## SrLiSn (P6_3/mmc): control of the density by variation of the share of Sn replaced by Al

Runs at different values of the share of Sn replaced by Al were performed with PBEsol in SIESTA 5.4.2 in order to bring the density of SrLiSn (P6_3/mmc) to 3.4 g/cm³, within 0.1 g/cm³. Only the settings 0, 25, 50, 75 and 100 % could be sampled in the runs.

Starting at 75 %, the calculation yields 2.9 g/cm³. The result falls short of the target. The direction of change cannot be inferred from one run alone, so a second run is made at 100 %. It gives 2.4 g/cm³. The last two runs define a straight line that meets the target near 50 %. The closest setting that can be used is 50 %, which gives 3.4 g/cm³. The target value, 3.4 g/cm³, is thus reached within the tolerance, and the search was stopped.